Identifying a candidate with the required mean nearest-neighbour distance among crystals that contain mercury

Using the unnamed code with PBE, the mean nearest-neighbour distance is calculated for candidates from 11 crystals that contain mercury, one at a time, until one reaches 2.5358 Å within 0.0300 Å.

The candidates, with their previously known mean atomic masses, are these:

```
candidate            mean atomic mass (u)
Mn2Ni4HgGe (R-3m)                      77
Zn2Hg2SeS3 (P3m1)                      88
RbHg2AsSe (I-4m2)                     128
Zn2Hg3Te3Se2 (R3m)                    127
HgPbTe2 (R3m)                         166
ZnHg2Se3 (C2)                         117
TmHg (CsCl type)                      185
ZnHg2Te3 (Imm2)                       142
CdHgS2 (P-4m2)                         94
Na8InHg3Pb4 (P-6m2)                   108
Zn4CdHg3Se8 (R3m)                     100
```

Earlier results for crystals that contain mercury show that those with a higher mean atomic mass mostly have a larger mean nearest-neighbour distance, and this guides the choice of candidates. The first candidate is TmHg, whose mean nearest-neighbour distance comes out at 3.2473 Å. The result lies above the target. The next choice, Na8InHg3Pb4, has a lower mean atomic mass of 108 u and gives 3.2071 Å. This is too high, so a crystal with a lower mean atomic mass comes next: Mn2Ni4HgGe, whose mean atomic mass is 77 u. It gives 2.4698 Å. Linear estimate from the last two results: mean atomic mass about 80 u. Closest remaining candidate: Zn2Hg2SeS3, at 88 u. Result: 2.4499 Å. The result for Zn2Hg2SeS3 moved away from the target, against the rule of thumb, so the mean atomic mass is evidently not the only factor. The search continues. With the value below the target, a candidate with a higher mean atomic mass is needed, and Zn4CdHg3Se8 (100 u) gives 2.5382 Å. That matches the target of 2.5358 Å to within tolerance, so this crystal is the one sought, found after five runs.